### Which of the films that contain rubidium has the wanted ionisation energy

Which of these 13 films that contain rubidium reaches an ionisation energy of 4.169 eV? A miss of up to 0.200 eV is allowed. We compute the ionisation energy of one candidate after another, using HSE06@PBE in GPAW 26.7.0. Before these calculations, each crystal structure had been relaxed with PBEsol.

From earlier calculations we have the band gap of all candidates. The table lists them.

```json
[
  {"candidate": "RbC2N3(010)", "crystal structure": "Pbcm", "film": "9.8 Å", "band gap (eV)": 5.571},
  {"candidate": "Rb3Sb(0001)", "crystal structure": "P6_3/mmc", "film": "5.6 Å", "band gap (eV)": 0.769},
  {"candidate": "RbAuTe(001)", "crystal structure": "Pmma", "film": "14.4 Å", "band gap (eV)": 1.458},
  {"candidate": "Rb2Se(111)", "crystal structure": "antifluorite", "film": "18.4 Å", "band gap (eV)": 2.609},
  {"candidate": "RbKPtC2(11-20)", "crystal structure": "–", "film": "10 Å, Rb at the surface", "band gap (eV)": 1.582},
  {"candidate": "RbNaLi2O2(100)", "crystal structure": "Pmn2_1", "film": "3.4 Å", "band gap (eV)": 2.850},
  {"candidate": "CsRbSiI5Br(010)", "crystal structure": "Imm2", "film": "7.9 Å", "band gap (eV)": 1.486},
  {"candidate": "Rb2Na3I5(110)", "crystal structure": "–", "film": "11 Å, Rb at the surface", "band gap (eV)": 4.010},
  {"candidate": "Rb4PdPtC4(010)", "crystal structure": "C2/m", "film": "5.3 Å", "band gap (eV)": 1.458},
  {"candidate": "RbInBr4(010)", "crystal structure": "P2_1/c", "film": "3.6 Å", "band gap (eV)": 3.557},
  {"candidate": "RbTlO(100)", "crystal structure": "P4/nmm", "film": "12.7 Å", "band gap (eV)": 0.904},
  {"candidate": "Rb2CaH4(001)", "crystal structure": "I4/mmm", "film": "14.6 Å", "band gap (eV)": 4.157},
  {"candidate": "Rb3I2Br(110)", "crystal structure": "P4/mmm", "film": "12.1 Å", "band gap (eV)": 4.325}
]
```

In films that contain rubidium, band gap and ionisation energy mostly move together. Those with a larger band gap tend to have a higher ionisation energy. We choose with this in mind. First up is RbTlO(100), with a result of 3.928 eV. A larger band gap should bring the value up. So we try RbAuTe(001), at 1.458 eV. The result is 3.885 eV. Against the rule of thumb, RbAuTe(001) takes us further from the target. The band gap is clearly not the only factor. We keep going. A larger band gap should bring the value up. So we try RbKPtC2(11-20), at 1.582 eV. The result is 2.719 eV. So RbKPtC2(11-20) moved us away from the target. The rule of thumb fails here, and the band gap is not the whole story. The search goes on. A larger band gap should bring the value up. So we try RbNaLi2O2(100), at 2.850 eV. The result is 4.070 eV. RbNaLi2O2(100) gives 4.070 eV, which meets the target of 4.169 eV. That took four runs.